**Mean nearest-neighbour distance of Pb6Te3SeS2 (Pmmm) as a function of biaxial strain in the (001) plane**

The target is a mean nearest-neighbour distance of 3.1435 Å for Pb6Te3SeS2 (Pmmm), with a tolerance of 0.0020 Å. The setting varied is biaxial strain in the (001) plane, and each point is calculated with r2SCAN in the unnamed code. Calculations are available only at -1.5, -0.75, 0, +0.75 and +1.5 %.

The search begins at 0 %, with a result of 3.1384 Å. The search moves to +1.5 %, because the value is too low and stretching a crystal usually moves its atoms apart. The result there is 3.1503 Å. A straight line through the two latest results crosses the target at roughly +0.64 %. With +0.75 % as the nearest available setting, the run gives 3.1442 Å. That matches the target of 3.1435 Å within the tolerance, and the search stops here.

Table of all runs in chronological order:

```
strain (%),mean nearest-neighbour distance (Å)
0,3.1384
1.5,3.1503
0.75,3.1442
```